Calculations with PBEsol in Quantum ESPRESSO were used to find the biaxial strain in the (010) plane at which PdPtSi2 (Pmc2_1) has a volume per atom of 14.877 Å³, within 0.030 Å³. Only the settings 0, +1.2, +2.4 and +3.6 % can be computed.

The starting point was 0 %, which gave 14.698 Å³. So far the result is too low. It is known that stretching a crystal usually gives it more volume. The search therefore moves to +2.4 %. There the value is 15.045 Å³. A straight line through the last two runs reaches the target at about +1.2 %. The nearest available setting is +1.2 %, which gave 14.870 Å³. This meets the tolerance. In total, the search required three runs.